Which of these 9 crystals that contain scandium has an effective electron mass of 0.7 mₑ, within 0.1 mₑ? The effective electron mass is calculated with r2SCAN in VASP, one candidate at a time. Earlier calculations give the band gap of each candidate, listed below.

\begin{tabular}{lrr}
\hline
candidate & structure & band gap (eV) \\
\hline
YScAl2N4 & P4/mmm & 0.87 \\
Sc2TeS2 & Immm & 1.13 \\
Sc2ZnSe4 & spinel & 0.53 \\
Sc2SO2 & I4/mmm & 2.17 \\
Sc6Al3InN10 & Amm2 & 0.76 \\
Sc3AlGa4As8 & Pm & 1.10 \\
YSc4GaN6 & Cmmm & 0.61 \\
ScV2GaO8 & P-1 & 2.26 \\
Sc3GaN4 & P2\_1/m & 0.94 \\
\hline
\end{tabular}

In earlier results for crystals that contain scandium, the ones with a larger band gap have mostly had a larger effective electron mass too. We use this to pick the next candidate.

The search begins with Sc3AlGa4As8, at 0.1 mₑ. Since that is too low, we pick Sc2TeS2, whose band gap is larger at 1.13 eV. Its result is 0.7 mₑ. This is the crystal the search was after, found after two runs.